At which biaxial strain in the (0001) plane does the phonon-limited hole mobility at 300 K in the strained plane of ZnS (wurtzite) reach 39.69 cm²/(V s), within 0.60 cm²/(V s)? I answered this with PBEsol calculations in Quantum ESPRESSO 7.5. Mobilities combine HSE06 bands (VASP) with GGA electron–phonon couplings (Quantum ESPRESSO). I have 0, +0.75, +1.5 and +2.25 % to choose from when setting up runs, and nothing in between.

First run: +2.25 %, result 34.18 cm²/(V s). The next run uses +1.5 % and gives 34.69 cm²/(V s). I chose it because the first run, made at the extreme setting, gave a result that was too low, so only settings on one side were left. Still short of the target in the same direction. At 0 % the result is 46.00 cm²/(V s). The linear estimate from the last two points is about +0.84 %. I ran the closest available setting, +0.75 %, and got 39.91 cm²/(V s). That is close enough to 39.69 cm²/(V s), so I ended the search here.